We search 12 crystals that contain carbon for a bulk modulus of 311.2 GPa, allowing a tolerance of 10.0 GPa. Each candidate is treated individually with the unnamed plane-wave code at the PBEsol level.

For each candidate, the volume per atom has been determined in earlier calculations. These values are collected below.

```
candidate  structure  volume per atom (Å³)
HfTi2C3         Immm                10.714
W4C3            Cmmm                11.079
Ta2NbCN2        Amm2                11.448
Ta6CN2          P312                13.227
Zr2Ta5C7        C2/m                11.374
Si7PbC8           Pm                11.155
HfTi3CN3        P4mm                10.081
Ta3WC4         Pm-3m                10.760
Si13C             R3                18.229
Ge3Pb2C         P3m1                24.134
NbC        rock salt                11.015
ZrHfSiC       P4/mmm                15.646
```

Earlier results for crystals that contain carbon show that those with a larger volume per atom mostly have a lower bulk modulus. This tendency guides the choice of candidates.

The first candidate is Ta6CN2, with a calculated bulk modulus of 298.9 GPa. This result is too low, so a crystal with a smaller volume per atom is chosen next: Ta2NbCN2, with a volume per atom of 11.448 Å³. It gives 309.6 GPa. This crystal is therefore the one sought, and the search ends after two runs.